The target is a volume per atom of 22.57 Å³ for Al2GaIn4P7 (R3m), within 0.03 Å³. We calculate with PET-OMAD-S in UPET to locate the pressure that gives it. Runs are available at 0, 0.5, 1 and 2 GPa and at no other setting.

The first run, at 0 GPa, gives 23.17 Å³. It is known that pressure lowers the volume per atom. As the present result is too high, the search continues with 0.5 GPa and finds 23.01 Å³. Drawing a straight line through the last two results places the target near 1.88 GPa. We take 2 GPa, the nearest setting we can use, and obtain 22.56 Å³. That meets the target of 22.57 Å³ within the tolerance, and the search stops after three runs.